### Finding the biaxial strain in its plane at which Sn4Te4Se3S (single layer) reaches the wanted mean nearest-neighbour distance

At what biaxial strain in its plane does Sn4Te4Se3S (single layer) reach a mean nearest-neighbour distance of 2.813 Å, to within 0.002 Å? I run PBE calculations in GPAW 26.7.0 to answer that. Keep in mind that the setup allows -1, 0, +1 and +2 % and nothing else.

At -1 %, the first run comes out at 2.779 Å. At this point the result is too low, and stretching a crystal usually moves its atoms apart. That points to +1 %, and the run there gives 2.801 Å.

The linear estimate from the last two runs puts the target at about +2.1 %. At +2 %, the closest setting I can use, the value is 2.813 Å. That is within the tolerance, and the search stops here.